Which of 15 lead-doped crystals has a substitution energy of 1.30 eV, within 0.20 eV? We calculated the substitution energy with MACE-MPA-0 in MACE, one candidate at a time. The distance to the site's neighbours of each candidate, known from earlier calculations, is listed in the following table.

| candidate | crystal structure | defect | mean distance to neighbours (Å) |
|---|---|---|---|
| AlGa3O6 | R3 | Pb-doped, cell of 40 atoms | 2.1852 |
| Sc3Ga2InN6 | Cm | Pb-doped, cell of 48 atoms | 2.3989 |
| Li2Mg | Cmcm | Pb-doped, cell of 36 atoms | 3.1586 |
| Ni3Sn | P6_3/mmc | Pb-doped, cell of 24 atoms | 2.6965 |
| Hf3Sb | P6_3/mmc | Pb-doped, cell of 24 atoms | 3.1461 |
| HfTiBN | R3m | Pb-doped, cell of 28 atoms | 2.4567 |
| TaNbC2 | P-6m2 | Pb-doped, cell of 36 atoms | 2.3020 |
| Zr2Rh2BiSb | R3m | Pb-doped, cell of 24 atoms | 2.7948 |
| Al2Ga3Sb5 | R3m | Pb-doped, cell of 30 atoms | 2.9247 |
| LaAlSi | I4_1md | Pb-doped, cell of 30 atoms | 2.6617 |
| AlAgHg2S4 | I-42m | Pb-doped, cell of 40 atoms | 2.8916 |
| BiSeI | Pnma | Pb-doped, cell of 24 atoms | 3.1370 |
| Ba2TaBiO6 | R-3 | Pb-doped, cell of 40 atoms | 2.4527 |
| Ga2InN3 | P6_3mc | Pb-doped, cell of 36 atoms | 2.2155 |
| GaInSe2 | – | Pb-doped, sheet, cell of 32 atoms | 2.8619 |

Earlier results for lead-doped crystals show that those with a larger distance to the site's neighbours mostly have a lower substitution energy. This trend was used to guide the choice among the candidates. The first candidate, Pb-doped TaNbC2, gives a substitution energy of 4.97 eV. The value lies above the target. The next candidate, Pb-doped GaInSe2, has a larger distance to the site's neighbours of 2.8619 Å and gives 0.85 eV. Fitting a straight line to the last two points, the target corresponds to a distance to the site's neighbours near 2.8007 Å. Pb-doped Zr2Rh2BiSb, at 2.7948 Å, is the nearest candidate left and yields 0.50 eV. The result for Pb-doped Zr2Rh2BiSb runs counter to the rule of thumb, and the distance to the site's neighbours therefore cannot be the only consideration. Since the result is too low, Pb-doped LaAlSi, whose distance to the site's neighbours is smaller at 2.6617 Å, was calculated next, giving 1.20 eV. With the tolerance met, this crystal is identified as the one sought.